**Pressure and the minimum optical phonon frequency of HfAu2 (I4/mmm)**

For HfAu2 (I4/mmm), the pressure is varied until the minimum optical phonon frequency reaches 97.10 cm⁻¹, within 0.70 cm⁻¹. Each value comes from r2SCAN in VASP 6.6.1. The calculations can be run at 0, 2, 4 and 8 GPa and at no other settings.

The first run, at 0 GPa, gives 93.20 cm⁻¹.

Since the first run already sat at the end of the range and fell short of the target, only settings on one side are left. Next is 2 GPa: 97.09 cm⁻¹.

This matches the target of 97.10 cm⁻¹ within tolerance. The search stops after two runs.